Calculations with PBEsol in Quantum ESPRESSO serve to determine the strain along [100] under uniaxial stress at which Y2ScAlGaN5 (Cm) reaches a minimum direct gap of 1.420 eV, within 0.009 eV. The accessible settings are limited to -1.5, -0.75, 0, +0.75 and +1.5 %, and no intermediate values can be run.

Starting at 0 %, the result is 1.370 eV.

Since the value is too low and a single run gives no direction, a second run follows at +0.75 %, giving 1.327 eV.

Using a straight line through the last two runs, the estimate is about -0.87 %. The nearest setting, -0.75 %, yields 1.415 eV.

That result lies within the tolerance, so the search stops here after three runs.